At which thickness of a film with (100) faces does the density of states near the Fermi level of AlCoAg (I4mm) reach 0.926 states/eV per atom, within 0.030 states/eV per atom? To answer this, calculations with PBEsol in GPAW are run at several settings. The calculations, however, can only be carried out at 4.3, 5.8, 7.2 and 8.7 Å, and at no other settings.

At 4.3 Å, the initial run gives a value of 1.514 states/eV per atom. With the first setting at the end of the range giving a value that is too high, there is only one direction left in which to look. The search therefore continues with 5.8 Å, which yields 1.117 states/eV per atom.

Moving further in the same direction, to 8.7 Å, follows from the last step having come up short. The result there is 0.917 states/eV per atom. Since this is within the tolerance, no further runs are needed, and the search ends after three runs.